**Search for the thickness of a film with (100) faces that gives TiWSi2 (Imm2) the wanted density of states near the Fermi level**

At which thickness of a film with (100) faces does the density of states near the Fermi level of TiWSi2 (Imm2) reach 0.650 states/eV per atom, within 0.006 states/eV per atom? This was determined with PBEsol calculations in Quantum ESPRESSO. Only the settings 4.6, 6.2, 7.7 and 9.3 Å were accessible in the calculations.

Starting at 6.2 Å, the calculation yields 0.623 states/eV per atom.

This is below the target, and since a single run does not show which direction to take, a second run follows at 4.6 Å, giving 0.653 states/eV per atom.

The result meets the target of 0.650 states/eV per atom within the tolerance, which ends the search.